CoPd (R-3m): setting the orbital moment of the most magnetic element by pressure

For CoPd (R-3m), the question is which pressure gives an orbital moment of the most magnetic element of 0.106 μB, to within 0.001 μB. It is answered with LDA calculations in GPAW. The crystal structures had been relaxed beforehand with PBEsol. The available settings are limited to 0, 3, 6, 9 and 12 GPa.

First run: 0.117 μB at 0 GPa. Too high at the first, end-of-range setting. That leaves settings on one side only. The next, 6 GPa, gives 0.111 μB.

By a linear estimate the target lies at about 11.0 GPa. The nearest setting is 12 GPa, and it returns 0.106 μB. This is within the tolerance, so the search ends.

The table below gives every run, in chronological order.

| pressure (GPa) | orbital moment of the most magnetic element (μB) |
|---|---|
| 0 | 0.117 |
| 6 | 0.111 |
| 12 | 0.106 |